Searching crystals of four elements for a target formation energy

Here the question is which of 11 crystals of four elements gives a formation energy of -2.5516 eV/atom. A deviation of 0.1000 eV/atom is allowed. The formation energy is calculated candidate by candidate, using r2SCAN in VASP 6.6.1.

We start from known values. Earlier calculations give the mean nearest-neighbour distance of all candidates, listed here.

\begin{tabular}{lr}
\hline
candidate & mean nearest-neighbour distance (Å) \\
\hline
SrTiAl2O6 (I-42m) & 1.96 \\
Si4Ge4SnPb3 (Cm) & 2.49 \\
Al4TeSeS2 (Fmm2) & 2.49 \\
K2WOF4 (Cmcm) & 2.16 \\
Mg3Zn2Se2S3 (Cm) & 2.40 \\
CaTi2PbO6 (Amm2) & 1.99 \\
CsGeBr2Cl (Cm) & 2.74 \\
MgZnSeS (R3m) & 2.43 \\
CaLa2TiO6 (R-3) & 2.08 \\
ZrTiSn2O6 (Pmm2) & 2.00 \\
HfTa2MoC4 (Pmm2) & 2.22 \\
\hline
\end{tabular}

Among crystals of four elements, a larger mean nearest-neighbour distance mostly goes with a higher formation energy. Earlier results show this. We use it to pick the next candidate.

The first calculation is for Al4TeSeS2. It gives a formation energy of -0.4912 eV/atom. This lies above the target. A smaller mean nearest-neighbour distance should help. ZrTiSn2O6 is taken next, with a mean nearest-neighbour distance of 2.00 Å. The result is -2.5645 eV/atom. ZrTiSn2O6 gives -2.5645 eV/atom. This meets the target of -2.5516 eV/atom. The search took two runs.